## Matching a wanted minimum direct gap within crystals that contain niobium

Target: a minimum direct gap of 2.232 eV within 0.100 eV, among 10 crystals that contain niobium. Each candidate is calculated in turn with r2SCAN in VASP. The table lists the mean nearest-neighbour distance of each candidate, as obtained in earlier calculations.

```
candidate,structure,mean nearest-neighbour distance (Å)
TaNbO5,Pmm2,1.88
SrNbNO2,P4mm,2.05
K3TaNb2O9,P4/mmm,2.16
ScNbPb2O6,Amm2,2.03
TaNb5N6,Cm,2.21
Cs2TaNbO6,Fm-3m,2.23
Rb2TaNbO6,P4/mmm,2.19
LiNbO3,R-3,1.94
Li3NbO4,I-42m,1.90
Sr2ScNbO6,P4/mmm,2.14
```

The choice is guided by earlier results for crystals that contain niobium: where the mean nearest-neighbour distance is larger, the minimum direct gap is mostly smaller.

1. First candidate: LiNbO3, giving 4.402 eV.
2. Too high. Next is Sr2ScNbO6, whose mean nearest-neighbour distance is larger at 2.14 Å, giving 1.257 eV.
3. By a straight line through the last two results, the target lies at a mean nearest-neighbour distance of about 2.08 Å. SrNbNO2 (2.05 Å) is nearest and yields 2.238 eV.

The value falls inside the tolerance, so the search stops with this crystal.